This memo sets out a search among 10 point defects in crystals that contain carbon for a defect formation energy of 4.2 eV within 0.2 eV, calculating one candidate at a time with r2SCAN in the unnamed code.

Previous calculations provide the outward shift of the neighbours for each candidate, as follows.

| candidate | crystal structure | defect | mean outward shift of neighbours (Å) |
|---|---|---|---|
| Si4GeC2 | R3m | Si vacancy (site 4 of 8), cell of 41 atoms | 0.0 |
| TiNbC | P3m1 | Nb vacancy, cell of 26 atoms | 0.1 |
| Hf6Al2CN | C2/m | Hf vacancy (next to 1 C and 1 N), cell of 29 atoms | 0.1 |
| ZnCdC2O6 | R-3 | O vacancy, cell of 39 atoms | -0.1 |
| Nb2Si3C5 | Imm2 | C vacancy (site 2 of 3), cell of 29 atoms | -0.1 |
| HfSi7C8 | Pm | Si-on-C antisite (site 2 of 8), cell of 32 atoms | 0.2 |
| NbW2Mo2C5 | P3m1 | W-on-Nb antisite, cell of 40 atoms | 0.0 |
| TaW2Mo2C5 | P3m1 | W vacancy (site 1 of 2), cell of 39 atoms | 0.1 |
| HfMoCN | P3m1 | N-on-C antisite, cell of 36 atoms | 0.0 |
| BC2N | P222_1 | C vacancy (next to 2 C and 2 N), −0.8% biaxial strain in the (010) plane, cell of 63 atoms | 0.2 |

For point defects in crystals that contain carbon, previous results indicate that the defect formation energy is mostly higher where the outward shift of the neighbours is larger. The choice of the next candidate follows this trend.

1. The first candidate is the Si vacancy in Si4GeC2, with a defect formation energy of -0.1 eV.
2. This is below the target, so a crystal with a larger outward shift of the neighbours was chosen next: the Si-on-C antisite in HfSi7C8, whose outward shift of the neighbours is 0.2 Å. It gives 4.3 eV.

The result lies within tolerance of the target of 4.2 eV, so the search closes with this crystal.